### ZrPtGe (half-Heusler): reaching a target density by varying the biaxial strain in the (111) plane

The density of ZrPtGe (half-Heusler) depends on the biaxial strain in the (111) plane. We look for the biaxial strain in the (111) plane that gives 10.245 g/cm³, within 0.020 g/cm³. For this we run PBEsol calculations in GPAW. Only a fixed set of settings is available. These are -2, -1, 0, +1 and +2 %.

The first setting tried is 0 %. It yields 10.359 g/cm³. The last result was too high. The next step follows from the fact that stretching a crystal usually lowers its density. We therefore try +2 %. The run gives 10.112 g/cm³.

By a straight line through the last two points, the target lies at about +0.9 %. We run at +1 %, the nearest setting. This gives 10.235 g/cm³. The tolerance is met. The search took three runs in total.